**Selecting among crystals that contain oxygen a crystal with a chosen minimum direct gap**

This section shows how to search a set of 14 crystals that contain oxygen for a minimum direct gap of 1.90 eV, within 0.10 eV. The minimum direct gap of each candidate is calculated in turn with PBEsol in VASP.

The table below lists the formation energy of each candidate, as known from earlier calculations.

| candidate | formation energy (eV/atom) |
|---|---|
| TeO3 (R-3c) | -0.9446 |
| MgZnO2 (P-3m1) | -2.1026 |
| NaLiTa2O6 (Amm2) | -2.6965 |
| CaHf2PbO6 (P4mm) | -3.0238 |
| BaZr2O5 (C2/m) | -3.3713 |
| CaZrSnPbO6 (F-43m) | -2.3784 |
| NaNb2HO6 (R3) | -2.2499 |
| Na2TaNbO6 (Pmm2) | -2.6506 |
| Tl3SeO4F (I4/mcm) | -1.0199 |
| NaSb3H2O9 (P-1) | -1.3233 |
| Sr2MgSn2O7 (P-42_1m) | -2.2268 |
| Zn4Te3O (Cm) | -0.4823 |
| BaCO3 (R3m) | -2.3286 |
| SiO2 (P6_422) | -2.8768 |

To choose among the candidates, we can draw on earlier results for crystals that contain oxygen. In these, crystals with a higher formation energy mostly have a smaller minimum direct gap.

1. A first calculation is made for Na2TaNbO6. The result is 2.10 eV.
2. This is too high, so we next choose a crystal with a higher formation energy: CaZrSnPbO6, whose formation energy is -2.3784 eV/atom. It gives 3.25 eV.
3. The result for CaZrSnPbO6 has moved away from the target, contrary to the rule of thumb. This shows that the formation energy is not the only factor that matters. Since the value is too high, the next candidate should have a higher formation energy. We take NaSb3H2O9 (-1.3233 eV/atom) and find 1.71 eV.
4. Since the value is too low, the next candidate should have a lower formation energy. We take MgZnO2 (-2.1026 eV/atom) and find 1.87 eV.

This crystal therefore meets the target of 1.90 eV, and the search is complete. It took four runs.